Thickness of a hydrogen-capped film with (110) faces needed for a chosen electron affinity in SiSn (zinc blende)

We look for the thickness of a hydrogen-capped film with (110) faces at which SiSn (zinc blende) has an electron affinity of 3.36 eV. A deviation of up to 0.02 eV is accepted. Each run is a PBE calculation with GPAW. Runs can be done at 4.3, 6.4, 8.6 and 10.7 Å and nowhere else. Any answer has to come from one of these settings.

Starting point: 10.7 Å. This gives 3.60 eV. Run one sat at the edge of the available settings. The value it gave was too high. So the search can only move one way from here. Next up is 8.6 Å, which gives 3.47 eV.

The last step went the right way but not far enough. The next run is further on, at 6.4 Å. It gives 3.36 eV. That is within the tolerance of the target. The search ends here.